**Tuning the volume per atom of GaInAs2 (R3m) by share of As replaced by P**

The aim here is to find the share of As replaced by P at which the volume per atom of GaInAs2 (R3m) reaches 24.97 Å³, within 0.10 Å³. The calculations use PBEsol in VASP 6.6.1. Only the settings 0, 16.7, 66.7, 83.3 and 100 % were available for the calculations.

The first run, at 66.7 %, gives 23.57 Å³.

This is too low, but a single point does not show the direction, so we make a second run at 100 %. The result is 22.70 Å³.

Drawing a straight line through the last two results, we expect the target at about 13 %. The nearest setting we can use is 16.7 %. It gives 24.98 Å³.

With this result inside the tolerance, we can stop the search.

All of the runs described above are gathered in the table that follows, in the order they were made.

| share replaced (%) | volume per atom (Å³) |
|---|---|
| 66.7 | 23.57 |
| 100 | 22.70 |
| 16.7 | 24.98 |